The biaxial strain in the (0001) plane at which the mean nearest-neighbour distance of BP (wurtzite) attains 1.9890 Å, within 0.0020 Å, was located by means of PBE calculations in VASP. Runs are available at -1, 0, +1 and +2 % and at no other settings.

The first calculation, at 0 %, gave 1.9633 Å.

The value obtained so far was too low. Since stretching a crystal usually moves its atoms apart, the next run used +1 %, which gave 1.9789 Å.

The last two results, joined by a straight line, point to about +1.6 %. A calculation at the nearest available setting, +2 %, gave 1.9897 Å.

With this value inside the tolerance, the search was concluded.